## Search among films with (11-20) faces that contain tellurium for a target work function

We look for a crystal among 11 films with (11-20) faces that contain tellurium with a work function of 4.639 eV, to within 0.030 eV. Each run covers one candidate, with PBE in Quantum ESPRESSO 7.5.

The mean nearest-neighbour distance of each candidate is known from earlier calculations:

| candidate | crystal structure | film | mean nearest-neighbour distance (Å) |
|---|---|---|---|
| Ca2Pd3Te5(11-20) | – | 10 Å, Ca at the surface | 2.8222 |
| NiPdTeSe(11-20) | P3m1 | 7.9 Å | 2.4743 |
| MnFeTe2(11-20) | P-3m1 | 6.2 Å | 2.6070 |
| Fe2TeSe(11-20) | P-6m2 | 8.0 Å | 2.5231 |
| Pd2TeSe(11-20) | P-6m2 | 6.1 Å | 2.6077 |
| PtTeSe(11-20) | P-3m1 | 5.9 Å | 2.5670 |
| Sc2Te2Se(11-20) | P-6m2 | 6.5 Å | 2.7164 |
| Ni2Pd3Te5(11-20) | – | 10 Å, Ni at the surface | 2.6358 |
| CoTe(11-20) | NiAs type | 5.9 Å | 2.5002 |
| Pb5TeS4(11-20) | R-3m | 6.5 Å | 2.7710 |
| Pb2TeS(11-20) | R-3m | 6.7 Å | 2.9623 |

Earlier results show that for films with (11-20) faces that contain tellurium the mean nearest-neighbour distance and the work function mostly move in opposite directions: a larger mean nearest-neighbour distance, a smaller work function. The choice follows this rule. The first calculation, for Sc2Te2Se(11-20), gives 4.134 eV. Too low. We move to a smaller mean nearest-neighbour distance and take CoTe(11-20) (2.5002 Å), which gives 4.637 eV. This crystal fits the target within tolerance, so the search stops here.